**GaAlAs2 (P-4m2): finding the biaxial strain in the (001) plane that gives a chosen density**

This search looks for the biaxial strain in the (001) plane that brings the density of GaAlAs2 (P-4m2) to 4.53 g/cm³, with a tolerance of 0.01 g/cm³, using PBEsol calculations run in GPAW. We were able to run the calculations at -1.6, -0.8, 0, +0.8 and +1.6 %, and at no other settings.

At 0 %, the starting point, the result is 4.45 g/cm³. Because stretching a crystal usually lowers its density, a result that is too low tells us which side of the range to try next. We therefore choose -0.8 % and obtain 4.49 g/cm³. A straight line through the last two runs reaches the target at about -1.60 %. The nearest available setting is -1.6 %, which gives 4.53 g/cm³. The result is close enough to the target of 4.53 g/cm³, and the search stops after three runs.